**Search over strain along [001] under uniaxial stress for a given minimum direct gap of BaS (rock salt)**

The runs below seek the strain along [001] under uniaxial stress at which BaS (rock salt) has a minimum direct gap of 3.259 eV, within 0.006 eV. All of them were carried out with HSE06 in PySCF. The geometries come from an earlier relaxation with PBEsol and were kept as they were for the present calculations. The settings available for runs are -2, -1, 0, +1 and +2 %, and each run uses exactly one of them.

Starting at 0 %, the value obtained is 3.308 eV.

This is too high, and a single run does not show which way to move, so a second run is made at -1 %, which gives 3.256 eV.

The result falls within the tolerance around the target 3.259 eV, which ended the search after two runs.

Between the runs, exactly 3.259 eV would correspond to about -0.94 %, as estimated by interpolation.